At which pressure does the band gap of PbS (rock salt) reach 1.16 eV, within 0.01 eV? Answered by LAK calculations in VASP 6.6.1. Only 0, 1.5, 3 and 4.5 GPa are available as settings.

The first setting, 0 GPa, gives 1.23 eV.

Value too high at the extreme setting of the first run. That leaves settings on one side only. Next: 3 GPa, giving 1.10 eV.

By a linear estimate the target lies at about 1.6 GPa. Next run at 1.5 GPa, the nearest setting: 1.16 eV.

This lies within tolerance. No further runs are needed.